This section determines, by MACE-MPA-0 calculations in MACE 0.3.16, the pressure for which the mean nearest-neighbour distance of CeRuPO (P4/nmm) is 2.3248 Å, within 0.0020 Å. The setting can take only the values 0, 5, 10, 15 and 20 GPa, and no others are available for calculation.

The initial run is made at 0 GPa and gives 2.3368 Å. At this stage the result was too high. It is known that pressure usually brings the atoms closer together. Accordingly, the search moved to 10 GPa, where the calculated value was 2.3125 Å.

A linear estimate from the last two runs places the target near 4.9 GPa. The closest available setting is 5 GPa, which gives 2.3244 Å. This result lies within the tolerance, and the search ended.

A complete list of the runs, in the order in which they were made, is given in the table below.

```
pressure (GPa)  mean nearest-neighbour distance (Å)
0                                            2.3368
10                                           2.3125
5                                            2.3244
```